Let me now determine at which biaxial strain in the (001) plane the volume per atom of AuBr (P4_2/ncm) equals 27.206 Å³ to within 0.050 Å³. I calculate it with r2SCAN+D3(BJ), running VASP 6.6.1. Keep in mind that the only settings I am able to compute are -2.4, -1.2, 0, +1.2 and +2.4 %.

The first run, at +1.2 %, gives 27.708 Å³.

The current result is too high. I use the fact that stretching a crystal usually gives it more volume, so −1.2 % is the natural next step. It gives 27.230 Å³.

So the target is met at −1.2 %, with 27.230 Å³, after two runs.